Selecting among films that contain silicon by ionisation energy

Which of 13 films that contain silicon reaches an ionisation energy of 7.224 eV, within 0.100 eV? Candidates are calculated one after another with HSE06@PBE in GPAW. Geometries come from an earlier relaxation with PBE. Earlier calculations give the band gap for each candidate:

| candidate | crystal structure | film | band gap (eV) |
|---|---|---|---|
| Si2SeO3(0001) | – | 7 Å, Se at the surface | 3.45 |
| ZnSiP2(110) | I-42d | 17.2 Å | 1.62 |
| Lu2Si3N4O3(100) | P-42_1m | 11.4 Å | 2.70 |
| Si2N2O(110) | Cmc2_1 | 18.9 Å | 5.21 |
| Si4Ge(100) | C2/m | 5.6 Å, H-capped | 2.60 |
| SiSnC2(11-20) | R3m | 6.7 Å | 1.08 |
| GeSiC2(110) | I-42d | 7.9 Å, H-capped | 3.19 |
| Y2Si3N4O3(100) | P-42_1m | 7.6 Å | 2.65 |
| Si4Cl(111) | – | 13 Å, H-capped, Cl at the surface | 1.53 |
| HfSiO4(001) | P2_1/c | 10.0 Å | 5.06 |
| LaNbSi2O8(100) | I-4m2 | 3.5 Å | 3.41 |
| SiPbC2(11-20) | P3m1 | 6.8 Å | 0.77 |
| Zr2SiSnO8(100) | I-4m2 | 6.8 Å | 4.06 |

The choice is guided by earlier results for films that contain silicon: where the band gap is larger, the ionisation energy is mostly higher as well. The search starts with Si2N2O(110): ionisation energy is 7.707 eV. To bring the value down, HfSiO4(001) (band gap 5.06 eV, so smaller) is tried: 7.157 eV. The target is met within the tolerance, and this crystal ends the search.